## Screening crystals of space group R3m for a specified elastic constant C44

Which of 11 crystals of space group R3m has an elastic constant C44 of 27 GPa, within 3 GPa? To find out, the elastic constant C44 was calculated for one candidate after another with PET-OMat-S+D3(BJ) in UPET 0.3.1. For each of the candidates, the mean nearest-neighbour distance is known from previous calculations. These values are given below.

| candidate | mean nearest-neighbour distance (Å) |
|---|---|
| Cd2TeSe | 2.6956 |
| Hg7Se2S5 | 2.5833 |
| Zn2BeS3 | 2.2052 |
| AlGa4As3P2 | 2.3965 |
| GaInTeSe | 2.6517 |
| ZnSiN2 | 1.7811 |
| Y2ScGaN4 | 2.2914 |
| Zr2BrN2Cl | 2.3614 |
| Y2ScAlN4 | 2.2683 |
| SnSb2Te2Se2 | 2.9305 |
| Y2ScInN4 | 2.3399 |

In earlier results for crystals of space group R3m, the mean nearest-neighbour distance and the elastic constant C44 mostly move in opposite directions, with a larger mean nearest-neighbour distance going with a lower elastic constant C44, and this guided the choice. The search started with Zn2BeS3, giving an elastic constant C44 of 33 GPa. Since the result is too high, I moved to Y2ScAlN4, whose mean nearest-neighbour distance is larger at 2.2683 Å, and this gives 122 GPa. The rule of thumb does not work for Y2ScAlN4, whose result moved away from the target. The mean nearest-neighbour distance is evidently not the whole story, and the search goes on. Since the result is too high, I moved to SnSb2Te2Se2, whose mean nearest-neighbour distance is larger at 2.9305 Å, and this gives 26 GPa. This is close enough to 27 GPa to meet the tolerance, so this crystal is the one that was wanted.